### A screen of films that contain aluminium for a chosen work function

Which of 12 films that contain aluminium has a work function of 4.243 eV, within 0.060 eV? To answer this, we run PBE calculations in VASP, one candidate at a time. Each candidate's mean nearest-neighbour distance is known from earlier calculations. The values are as follows.

\begin{tabular}{lrrr}
\hline
candidate & crystal structure & film & mean nearest-neighbour distance (Å) \\
\hline
Al5Mo(10-10) & P6\_322 & 8.5 Å & 2.6767 \\
Al2PN(10-10) & R-3m & 4.6 Å & 2.0046 \\
AlRu(110) & CsCl type & 6.4 Å & 2.5814 \\
Al7Cu(11-20) & R-3m & 4.3 Å & 2.7134 \\
Al2Ni(001) & Immm & 12.0 Å & 2.5629 \\
AlNiCu(11-20) & P3m1 & 4.0 Å & 2.4335 \\
AlAu(010) & P2\_1/m & 7.0 Å & 2.5433 \\
CaAl2C2(110) & P2/m & 10.0 Å & 2.0336 \\
TiAlRh2(110) & – & 8 Å, Ti at the surface & 2.5752 \\
Y3Al2(100) & P4\_2/mnm & 4.1 Å & 2.9655 \\
Al4GaN5(100) & C2/m & 12.6 Å & 1.9395 \\
AlGaCoRu(110) & P4mm & 4.2 Å & 2.4651 \\
\hline
\end{tabular}

To choose the next candidate, I rely on earlier results for films that contain aluminium: those with a larger mean nearest-neighbour distance mostly have a smaller work function.

For the first candidate, Al2PN(10-10), we obtain 4.858 eV.

To bring the result down, we look for a crystal with a larger mean nearest-neighbour distance. AlGaCoRu(110), at 2.4651 Å, gives 4.687 eV.

Because the result is too high, we move to a larger mean nearest-neighbour distance and choose Al7Cu(11-20) (2.7134 Å). Its result is 4.232 eV.

The result falls within the tolerance, so this is the crystal the search is after.